The biaxial strain in the (0001) plane is adjusted until the mean nearest-neighbour distance of SiC (P6_3mc) lies within 0.0006 Å of 1.9028 Å. Each run uses PET-OMat-S as implemented in UPET 0.3.1. The search is restricted to 0, +1.5, +3 and +4.5 %, since runs are possible at these settings alone.

The first run, at 0 %, gives 1.8944 Å. It is known that stretching a crystal usually moves its atoms apart. With the current value too low, this fixes the side on which the next setting lies. The run at +3 % gave 1.9050 Å.

Since the results at 0 % and +3 % bracket the target, +1.5 % is chosen next. It yields 1.9031 Å. The target was 1.9028 Å, and this result lies within the tolerance. The search therefore ends.